I went looking among 10 films that contain antimony for one with a density of states near the Fermi level of 0.63 states/eV per atom (tolerance 0.01 states/eV per atom), running SIESTA 5.4.2 with AM05 on one candidate after another.

Here is the mean nearest-neighbour distance for each candidate, taken from earlier calculations:

```
candidate	crystal structure	film	mean nearest-neighbour distance (Å)
CrPdSiSb(10-10)	–	7 Å, Si at the surface	2.5241
CrPdSb2(10-10)	–	7 Å, Sb at the surface	2.6891
CrPdSbP(10-10)	–	7 Å, P at the surface	2.4993
InNi2Sb(100)	Pmn2_1	7.6 Å	2.5379
SbAs(11-20)	R3m	4.0 Å	2.7268
CrPdSbAs(10-10)	–	7 Å, As at the surface	2.5745
Cu6SnSb(0001)	–	8 Å, Sb at the surface	2.5871
PdBiSb(001)	P-1	19.0 Å	2.7756
NiCuSb2(10-10)	P-3m1	7.0 Å	2.5093
InCu2Sb(11-20)	P-6m2	10.5 Å	2.5795
```

For films that contain antimony, previous results suggest that a larger mean nearest-neighbour distance tends to mean a lower density of states near the Fermi level, and I picked candidates accordingly.

For Cu6SnSb(0001), my first calculation, I got 0.37 states/eV per atom. Too low. Next I took CrPdSbP(10-10), whose mean nearest-neighbour distance is smaller (2.4993 Å), and got 0.64 states/eV per atom. CrPdSbP(10-10) meets the target with 0.64 states/eV per atom. It took two runs.